## Selecting among crystals that contain phosphorus by volume per atom

Among 15 crystals that contain phosphorus, one is to be found whose volume per atom equals 15.2 Å³ within a tolerance of 0.4 Å³. The candidates are calculated one after another, with PBE+D3(BJ) in VASP. Below, each candidate is listed together with its known mean atomic mass.

```
candidate     structure  mean atomic mass (u)
AsPH8C4S2O          P-1                 14.24
Re2P3             P-3m1                 93.07
InP           rock salt                 72.90
LiP2               Cmce                 22.96
TaP              I4_1md                105.96
PtP            wurtzite                113.03
RuP                Pnma                 66.02
Al2BP              P3m1                 23.94
GaP                R-3m                 50.35
BPO4                I-4                 17.63
P2Se2O            P-6m2                 47.18
TiP2O2            P-3m1                 28.36
AlP              P6_3mc                 28.98
PN            CsCl type                 22.49
PF2         cubic Laves                 22.99
```

The selection is guided by earlier results for crystals that contain phosphorus, in which a higher mean atomic mass mostly accompanies a larger volume per atom.

The first candidate chosen is Re2P3. Its volume per atom is calculated as 14.2 Å³.

Since the result falls short of the target, the next candidate should have a higher mean atomic mass. TaP is chosen (105.96 u), and 15.4 Å³ is obtained.

This crystal is therefore the one sought, and the search is ended.